Among 10 crystals that contain cobalt, one with a longitudinal speed of sound of 4.821 km/s to within 0.100 km/s was sought. Candidates were calculated one at a time with HSE06 in the unnamed plane-wave code.

Listed below is the mean nearest-neighbour distance for each candidate, as known from earlier calculations.

| candidate | mean nearest-neighbour distance (Å) |
|---|---|
| VCo2Si2 (I4/mmm) | 2.280 |
| Ti6Co2NiW3 (Cmmm) | 2.622 |
| Al4Co2CuRu (I4/mmm) | 2.443 |
| In2Co (P4/mmm) | 2.649 |
| Ti3Co4Pt (R-3m) | 2.392 |
| CoPt3 (Cu3Au type) | 2.745 |
| Hf3VCo4 (Im-3m) | 2.719 |
| GaFeCo2 (Heusler) | 2.496 |
| Ti3Co4Cu (R-3m) | 2.430 |
| CoGe2 (I4/mmm) | 2.500 |

In earlier results for crystals that contain cobalt, a larger mean nearest-neighbour distance usually came with a lower longitudinal speed of sound. Candidates were selected with this in mind.

To begin, CoPt3 is taken, giving a longitudinal speed of sound of 4.255 km/s. Below target. Next is In2Co, chosen for its smaller mean nearest-neighbour distance (2.649 Å), with the result 4.485 km/s. From a straight line through the two most recent results, the target corresponds to a mean nearest-neighbour distance of roughly 2.509 Å. The nearest remaining candidate, CoGe2 (2.500 Å), gives 4.848 km/s. At 4.848 km/s, CoGe2 meets the target, which completes the search after three runs.